At what pressure does LiAgSb2F12 (R-3m) reach a volume per atom of 16.19 Å³, within 0.10 Å³? Calculations with PBEsol in VASP 6.6.1 can answer that, as follows. Of all the settings one might want, only 0, 2.5, 5, 7.5 and 10 GPa can actually be computed.

Starting at 0 GPa, the calculation gives 17.29 Å³. So far the result is too high, and because pressure lowers the volume per atom, the search moves to 2.5 GPa. That run gives 16.20 Å³. That falls within the tolerance around the target, which ends the search.